# Finding the biaxial strain in the (001) plane at which HfTi3N4 (Cmmm) reaches a given volume per atom

For HfTi3N4 (Cmmm), the volume per atom depends on the biaxial strain in the (001) plane. Using PET-OMAD-S in UPET, we search for the biaxial strain in the (001) plane that gives 9.99 Å³, within 0.02 Å³. Consider only -1, 0, +1 and +2 %, since runs at any other setting are not possible here.

The first run, at 0 %, gives 9.86 Å³. The current result is too low. It is known that stretching a crystal usually gives it more volume. The search therefore moves to +1 %, which gives 9.99 Å³. This meets the target of 9.99 Å³ within the tolerance. The search ends after two runs.